# Screening films with (001) faces for a set value of surface energy

This report tracks a search among 10 films with (001) faces for a surface energy of 1.73 J/m² within 0.06 J/m², using MACE-MPA-0+D3(BJ) in MACE 0.3.16, one candidate per run.

Earlier calculations have already provided the mean nearest-neighbour distance of every candidate:

```
candidate        crystal structure    film  mean nearest-neighbour distance (Å)
InSe(001)                     Pnnm  10.3 Å                                 2.62
SiGeO4(001)                 P2_1/c   7.0 Å                                 1.71
AgP2(001)                   P2_1/c  14.2 Å                                 2.26
ZrPtSi(001)                   Pnma  11.3 Å                                 2.55
LaScO3(001)                   Pnma  11.3 Å                                 2.12
Al2Ga2SiO8(001)               C2/m  15.0 Å                                 1.81
InS(001)                      Pnnm   3.9 Å                                 2.55
MgS(001)                 rock salt  13.1 Å                                 2.54
LiBeAs(001)                 P4/nmm  18.2 Å                                 2.41
HfTiO4(001)                 P2_1/c   7.8 Å                                 1.93
```

Earlier results show that for films with (001) faces the mean nearest-neighbour distance and the surface energy mostly move in opposite directions: a larger mean nearest-neighbour distance, a lower surface energy. The choice follows this rule.

1. The first candidate is LiBeAs(001), with a surface energy of 0.68 J/m².
2. The result is below the target, so the next candidate has a smaller mean nearest-neighbour distance. HfTiO4(001), at 1.93 Å, gives 1.46 J/m².
3. Since the value is too low, we pick Al2Ga2SiO8(001), whose mean nearest-neighbour distance is smaller at 1.81 Å. The result is 1.75 J/m².

This is the crystal that was looked for, and the search ends.